Sought: a crystal, out of 13 point defects in crystals that contain titanium, whose defect formation energy is within 0.20 eV of 1.57 eV. Method: MACE-MPA-0. Program: MACE. One candidate per run. For each candidate, the outward shift of the neighbours from earlier calculations is as follows.

\begin{tabular}{lrrr}
\hline
candidate & crystal structure & defect & mean outward shift of neighbours (Å) \\
\hline
CdTiO3 & Imma & Ti vacancy, cell of 39 atoms & 0.133 \\
Ba2ZrTiO6 & P4mm & O vacancy (next to 2 Zr), cell of 29 atoms & 0.049 \\
TiNbAl5Cu & P4/mmm & Al-on-Ti antisite, cell of 32 atoms & 0.015 \\
Ti6Al5Ga & C2/m & Ga-on-Al antisite (site 1 of 3), cell of 36 atoms & -0.002 \\
Ti2NbAl5 & Pmm2 & Al vacancy (site 3 of 5), −3\% biaxial strain in the (100) plane, cell of 31 atoms & -0.032 \\
TiVC2 & P4/mmm & Ti vacancy, cell of 31 atoms & 0.020 \\
TiNbAl2Ru4 & R-3m & Al vacancy, cell of 31 atoms & -0.025 \\
Ba3ZrTi2O9 & P-3m1 & O vacancy (next to 2 Ti), cell of 29 atoms & 0.189 \\
TiTaNb2N4 & P3m1 & Ta vacancy, cell of 31 atoms & 0.065 \\
Sr2TiO4 & Immm & Sr vacancy, −0.75\% biaxial strain in the (100) plane, cell of 34 atoms & 0.126 \\
ZrTi2Pb3O9 & P4mm & Pb vacancy (site 3 of 3), cell of 29 atoms & 0.161 \\
TiTaSi2 & R-3m & Si vacancy, cell of 27 atoms & 0.021 \\
TiTaSi4 & F222 & Si vacancy (next to 9 Si, 2 Ta and 3 Ti), cell of 35 atoms & -0.024 \\
\hline
\end{tabular}

Earlier results for point defects in crystals that contain titanium show that those with a larger outward shift of the neighbours mostly have a higher defect formation energy. This guides the choice of candidates.

First, the O vacancy in Ba3ZrTi2O9 is calculated, giving 4.95 eV. Since the result exceeds the target, the search turns to the Sr vacancy in Sr2TiO4, whose outward shift of the neighbours is smaller, at 0.126 Å. Its result is 7.14 eV. With the Sr vacancy in Sr2TiO4 the result moved away from the target. The dependence on outward shift of the neighbours is only approximate, and further candidates are tried. Since the result exceeds the target, the search turns to the Al-on-Ti antisite in TiNbAl5Cu, whose outward shift of the neighbours is smaller, at 0.015 Å. Its result is 1.03 eV. A straight line through the previous two results gives an outward shift of the neighbours of about 0.025 Å for the target. Next is the Si vacancy in TiTaSi2 (0.021 Å), the nearest remaining, with 1.65 eV. This crystal satisfies the tolerance for the target value 1.57 eV, which ends the search after four runs.